Which of 9 crystals of two elements has a minimum direct gap of 3.9 eV, within 0.1 eV? I calculate the minimum direct gap with r2SCAN+D3(BJ)-ATM in the unnamed plane-wave code, one candidate at a time. From earlier calculations I already know the formation energy of every candidate:

```
candidate,structure,formation energy (eV/atom)
GaTe,P6_3/mmc,-0.421
GaS,R-3m,-0.827
Hf3N4,I-43d,-1.689
Ta2Se5,C2/c,-0.660
NbCl5,I4/m,-1.454
Y2O3,P-3m1,-3.876
La2O3,P-3m1,-3.723
Ta2O5,C2/c,-3.102
SnO2,Pbcn,-1.901
```

I choose the candidates using a trend from earlier results: among crystals of two elements, the minimum direct gap is mostly smaller where the formation energy is higher.

For La2O3, the first candidate, I get a minimum direct gap of 4.3 eV. I need a lower value, so I go to a crystal with a higher formation energy. For Ta2O5, with -3.102 eV/atom, I get 3.9 eV. So this crystal is the one I wanted, and I stop here.